The task is to find, among 10 crystals that contain tellurium, one with a band gap of 0.25 eV within 0.04 eV. The band gap is calculated with PBE in GPAW, candidate by candidate. The crystal structures were relaxed beforehand with PBEsol. For guidance, the table gives the mean atomic mass of every candidate, already known.

```json
[
  {"candidate": "BaSrGa4Te8 (C2)", "mean atomic mass (u)": 109},
  {"candidate": "Mg4Te3Se (P3m1)", "mean atomic mass (u)": 70},
  {"candidate": "Sn2Pb3Te3SeS (C2)", "mean atomic mass (u)": 135},
  {"candidate": "SiTeO4 (Cmmm)", "mean atomic mass (u)": 37},
  {"candidate": "Zn2TeSe (P-4m2)", "mean atomic mass (u)": 84},
  {"candidate": "Zn2CdTe3 (I-4m2)", "mean atomic mass (u)": 104},
  {"candidate": "BaZrTe3 (P6_3/mmc)", "mean atomic mass (u)": 122},
  {"candidate": "PdPtTe2 (P-3m1)", "mean atomic mass (u)": 139},
  {"candidate": "PdPtTe2 (P2_1/m)", "mean atomic mass (u)": 139},
  {"candidate": "CdNiTe2 (R-3m)", "mean atomic mass (u)": 107}
]
```

Earlier results show that for crystals that contain tellurium the mean atomic mass and the band gap mostly move in opposite directions: a higher mean atomic mass, a smaller band gap. The choice follows this rule.

Zn2CdTe3 comes first and gives 1.06 eV. Since the value is too high, we pick PdPtTe2 (P-3m1), whose mean atomic mass is higher at 139 u. The result is 0.00 eV. A linear estimate from the last two results places the target near a mean atomic mass of 131 u. The closest remaining candidate is Sn2Pb3Te3SeS, at 135 u, which gives 0.00 eV. The value falls short, so we choose a lower mean atomic mass. BaSrGa4Te8, with 109 u, gives 0.22 eV. That matches the target of 0.25 eV, so this crystal is the one sought. The search ends after four runs.